## Finding a crystal with a target mean nearest-neighbour distance among crystals that contain gallium

Goal: find, among 10 crystals that contain gallium, one with a mean nearest-neighbour distance of 2.5354 Å (±0.0200 Å). Each candidate is calculated in turn with LDA in SIESTA.

Each candidate's mean atomic mass is known in advance:

| candidate | mean atomic mass (u) |
|---|---|
| GaBBiAs (R3m) | 91.1 |
| GaAuS2 (R-3m) | 82.7 |
| Ga2In2TeSe3 (P3m1) | 91.7 |
| AlGaO3 (Cm) | 28.9 |
| AlGaIn2As4 (R3m) | 78.3 |
| Sc3GaN4 (R-3m) | 32.6 |
| GaInSbP (Pmc2_1) | 84.3 |
| GaTe (R3m) | 98.7 |
| GaIn5N6 (Cm) | 60.7 |
| YGaN2 (P-4m2) | 46.7 |

Going by past results for crystals that contain gallium, those with a higher mean atomic mass mostly show a larger mean nearest-neighbour distance, and the candidate is chosen accordingly.

1. GaAuS2 goes first and gives a mean nearest-neighbour distance of 2.3181 Å.
2. As the value fell short of the target, GaTe, whose mean atomic mass is higher at 98.7 u, was calculated next and gave 2.5365 Å.

So this one matches 2.5354 Å, and the search ends here.